**Exercise: the biaxial strain in the (0001) plane that gives Ga2O3 (R-3c) a chosen volume per atom**

Find the biaxial strain in the (0001) plane at which Ga2O3 (R-3c) has a volume per atom of 9.849 Å³, within 0.010 Å³. The runs use PET-OMAD-S in UPET 0.3.1. We may compute the crystal at -1, -0.5, 0, +0.5 and +1 % and at no other setting.

We begin at 0 % and obtain 9.724 Å³. Because stretching a crystal usually gives it more volume, a result that is too low calls for +0.5 % next. It gives 9.783 Å³.

The last two runs, joined by a straight line, meet the target at about +1.06 %. At +1 %, the nearest setting, the result is 9.842 Å³. This matches 9.849 Å³ within the tolerance, which ends the search.